Which of 13 films that contain selenium has an electron affinity of 4.14 eV, within 0.06 eV? The electron affinity is calculated with HSE06 in VASP, one candidate at a time. The calculations used structures previously relaxed with r2SCAN.

From earlier calculations, the band gap is available for every candidate. These values are tabulated below.

```
candidate	crystal structure	film	band gap (eV)
GaCuSe2(110)	I-42d	5.9 Å	1.578
Cu2SiSe3(010)	Cc	5.8 Å	0.458
Sc2Ge2Te4Se(010)	Cm	5.8 Å	2.110
Sn3TeSe2(100)	Immm	4.4 Å	1.314
SnPb2Te2Se(100)	Imm2	8.9 Å	1.027
RhPSe(001)	P2_13	11.6 Å	0.686
Ge2TeSe(010)	Cm	6.1 Å	1.187
Zn2BeSe2S(11-20)	P3m1	5.7 Å	3.071
TlCuSe2(110)	I-42d	4.1 Å	0.923
PbSe(001)	rock salt	12.4 Å	1.544
CuBiSeO(100)	P4/nmm	7.8 Å	1.248
In4CdP4Se(11-20)	R3m	6.3 Å	1.382
Cd2HgTe2Se(11-20)	P3m1	9.0 Å	1.758
```

In earlier results for films that contain selenium, the electron affinity is mostly smaller where the band gap is larger. This was taken as a guide for the search among films that contain selenium.

Starting with CuBiSeO(100), an electron affinity of 3.52 eV is obtained.

Since the result is too low, RhPSe(001) follows, its band gap being smaller at 0.686 eV. It gives 4.77 eV.

By the linear estimate, the band gap should be about 0.969 eV. Nearest among the remaining crystals: TlCuSe2(110), 0.923 eV, giving 4.47 eV.

The target corresponds, by a straight line through the two latest results, to a band gap of about 1.184 eV. Ge2TeSe(010) is closest at 1.187 eV. It gives 4.16 eV.

This crystal is the one sought, and the search ends here.